Finding the biaxial strain in the (0001) plane that gives Hf (hcp) the wanted c-axis Drude plasma energy

The aim here is to find the biaxial strain in the (0001) plane at which Hf (hcp) has a c-axis Drude plasma energy of 4.446 eV, within 0.010 eV. The calculations use PBEsol in the unnamed plane-wave code. We only have calculations at -2, -1, 0, +1 and +2 %, so those are the settings to choose from.

At 0 %, the first result is 4.410 eV. Too low so far. To see which way the value moves, we add a run at -1 %, which gives 4.449 eV. It is within the tolerance, so the search is done after two runs. By interpolation between runs, the setting for exactly 4.446 eV is about -0.92 %.